## Finding the biaxial strain in the (0001) plane at which V2O3 (R-3c) reaches a set volume per atom

Aim of these runs: find the biaxial strain in the (0001) plane at which the volume per atom of V2O3 (R-3c) comes to 9.539 Å³ within 0.010 Å³. Method: PBEsol, program: VASP 6.6.1. I can only run the calculations at -0.75, 0, +0.75 and +1.5 %.

Run 1, at 0 %, gives 9.398 Å³. Stretching a crystal usually gives it more volume. With the current value too low, that points me to +0.75 %, and the run there gives 9.471 Å³.

From a straight line through the last two runs the target should lie at about +1.45 %. At +1.5 %, the closest I can use, I get 9.541 Å³. Close enough to 9.539 Å³. I stop the search after three runs.